Minimum direct gap among crystals of space group P-4m2

Among 8 crystals of space group P-4m2, one is sought whose minimum direct gap equals 1.275 eV to within 0.080 eV. Candidates are calculated in turn with PBEsol, using CP2K. The volume per atom of each candidate, known from earlier calculations, is listed in the table below.

```
candidate  volume per atom (Å³)
ScNbO4                     10.5
MgCdS2                     24.1
Ga2AsP                     21.7
Al4AsP3                    21.4
TaAlO4                      9.7
ScAlN2                     12.4
In4AsP3                    26.5
MgZnSe2                    24.8
```

Within crystals of space group P-4m2, earlier calculations show that a smaller minimum direct gap mostly accompanies a larger volume per atom. Candidates are chosen with this in mind.

In4AsP3 is calculated first and gives 0.197 eV.

As the result falls short of the target, the next candidate should have a smaller volume per atom. Al4AsP3, with 21.4 Å³, gives 1.446 eV.

On a linear estimate from the two most recent results, the target corresponds to a volume per atom near 22.1 Å³. The closest remaining candidate is Ga2AsP, at 21.7 Å³. Its result is 0.843 eV.

The search is concluded with a negative result. According to the results so far and the rule applied, the volume per atom of the sought crystal ought to lie in the interval from 21.4 Å³ to 21.7 Å³. Every untried candidate lies outside it. The closest value recorded is 1.446 eV, for Al4AsP3.